The question is which biaxial strain in the (001) plane brings the volume per atom of Mg4CoNiIr10B4 (P4/m) to 12.533 Å³, within 0.020 Å³. Calculations with MACE-MPA-0 in MACE answer it. The available settings are -3.6, -2.4, -1.2 and 0 %. No others can be run.

The search starts at 0 %. The result is 12.841 Å³. The value so far is too high. It is known that stretching a crystal usually gives it more volume. This points to -1.2 %. The run there gave 12.669 Å³. The linear estimate from the last two runs is about -2.1 %. The closest setting on offer is -2.4 %. The result is 12.521 Å³. This is within the tolerance. The search ends.